## Which of the crystals that contain yttrium meets a formation energy target

One candidate at a time, the formation energy is calculated with r2SCAN in the unnamed code until one of 14 crystals that contain yttrium gives −2.2745 eV/atom within 0.1000 eV/atom.

Known mean nearest-neighbour distance per candidate, taken from previous calculations:

| candidate | structure | mean nearest-neighbour distance (Å) |
|---|---|---|
| Y3Zn2Au | P4/mmm | 3.0773 |
| Li2YSbTeSe3 | Pm | 2.7720 |
| YAlN2 | P3m1 | 1.9994 |
| YAgSn | P6_3mc | 2.8875 |
| Y3Au4 | R-3 | 2.9008 |
| YAlGaN3 | P3m1 | 2.1647 |
| YGaO3 | R-3 | 2.0146 |
| YSc2InO6 | R3 | 2.1101 |
| YScO3 | Cm | 2.1013 |
| Y2TaNbO8 | C2 | 1.9562 |
| YAl3N4 | Pm-3m | 2.1795 |
| NaYSeS | Cm | 2.8178 |
| YBiSeO2 | Cmcm | 2.4667 |
| YScCO | P6_3mc | 2.1654 |

Earlier results for crystals that contain yttrium show that a larger mean nearest-neighbour distance mostly goes with a higher formation energy. This guides the choice of the next candidate.

1. For YScO3, calculated first, the result is −3.7336 eV/atom.
2. A larger mean nearest-neighbour distance should raise the result. Candidate Li2YSbTeSe3 (2.7720 Å) gives −1.2339 eV/atom.
3. The last two results, joined by a straight line, place the target near a mean nearest-neighbour distance of 2.4928 Å. Of the remaining candidates, YBiSeO2 (2.4667 Å) is closest. Result −2.2092 eV/atom.

The target was −2.2745 eV/atom, and this crystal meets it. Search stopped after three runs.